**Crystals of two elements: screening by elastic constant C12**

Using PBEsol in the unnamed plane-wave code, candidates from 8 crystals of two elements are calculated one after the other until one has an elastic constant C12 within 5.00 GPa of 28.86 GPa. Volumes per atom for each candidate, from earlier calculations:

| candidate | structure | volume per atom (Å³) |
|---|---|---|
| W3Ge4 | I4/mmm | 15.0 |
| LaMg | CsCl type | 29.8 |
| Co3Pt | Cu3Au type | 11.7 |
| TiAg3 | P4/mmm | 16.5 |
| TaNb2 | cubic Laves | 18.1 |
| YSn3 | Cu3Au type | 25.1 |
| SiGe7 | P3m1 | 22.4 |
| VAg3 | P4/mmm | 15.9 |

For crystals of two elements, past results show a larger volume per atom usually together with a lower elastic constant C12. Candidates are picked accordingly.

1. For YSn3, the first candidate, the calculated elastic constant C12 is 57.69 GPa.
2. Above target, so the next pick is LaMg, whose volume per atom, 29.8 Å³, is larger. Result: 30.85 GPa.

This is the crystal we were looking for, so the search stops here.